Calculations with PBE in SIESTA are used to find which of 15 films with (010) faces reaches an electron affinity of 5.05 eV, within 0.20 eV. We go through the candidates one by one. The atomic positions and cell shapes had already been relaxed with PBEsol. The present calculations start from those structures. For every candidate, the band gap is already known from earlier calculations. Here they are.

```
candidate,crystal structure,film,band gap (eV)
NaLi2Sc3N3Cl3(010),Cm,15.0 Å,3.0
YSc2In2N5(010),Immm,9.3 Å,1.4
GeSnO4(010),P2_1/c,7.4 Å,1.0
SnSiO4(010),Cmmm,6.4 Å,1.7
AlIn4Sb2P3(010),R3m,6.4 Å,0.4
Ga3In2SbAs4(010),Cm,8.4 Å,1.1
Ba2LaTaO6(010),C2/m,12.1 Å,2.8
Ge4Te2SeS(010),Cm,4.0 Å,0.6
PtI2(010),P2_1/c,12.8 Å,0.4
Ga2InP3(010),Imm2,5.9 Å,0.2
AlGaIn2As4(010),Cm,8.3 Å,1.2
AlGa2SbAs2(010),Imm2,8.3 Å,0.8
Zn5TeSe3S(010),Imm2,8.0 Å,1.9
AlBP2(010),Cm,6.6 Å,0.9
Li2TaNbO6(010),Amm2,13.1 Å,3.3
```

In earlier results for films with (010) faces, crystals with a larger band gap mostly show a smaller electron affinity. The choice of candidate follows this trend.

Our first calculation is for Ge4Te2SeS(010). The electron affinity is 3.86 eV. Too low. To bring the value up, we move to a smaller band gap. The next candidate is Ga2InP3(010) with 0.2 eV, and it gives 5.00 eV. That is close enough to 5.05 eV, and the search ends with this crystal.